# Looking through films with (001) faces for the electron affinity we are after

The goal is an electron affinity of 0.9 eV, within 0.1 eV. The candidates are 11 films with (001) faces. We compute them one by one using LDA in SIESTA 5.4.2. From earlier calculations, we already know the band gap of each candidate. Here they are.

```
candidate        crystal structure                     film  band gap (eV)
ZnF2(001)                        –   8 Å, Zn at the surface          3.952
Hf3V2O10(001)                    –    8 Å, V at the surface          0.355
SnO2(001)                     Pbcn                    5.3 Å          0.977
TiO2(001)                     C2/m                    6.3 Å          2.548
MgF2(001)                   rutile                   13.8 Å          6.154
CaSO4(001)                    Cmcm                    7.0 Å          5.792
SrF2(001)                     Pnma                    3.7 Å          7.499
Li3Ag2F5(001)                    –  10 Å, Ag at the surface          0.164
Na3Li2Cl5(001)                   –  14 Å, Li at the surface          4.997
Sr2Ca3Cl10(001)                  –  10 Å, Sr at the surface          4.983
Hf3Si2O10(001)                   –   8 Å, Si at the surface          3.212
```

We can lean on earlier results for films with (001) faces. In those, the electron affinity is mostly smaller where the band gap is larger. So we pick candidates with that in mind.

The search begins with MgF2(001). Its electron affinity is 1.6 eV. That is too high. So we want a crystal whose band gap is larger. We take SrF2(001), with a band gap of 7.499 eV. It gives 0.9 eV. That result falls inside the tolerance. The search ends here with this crystal, after two runs.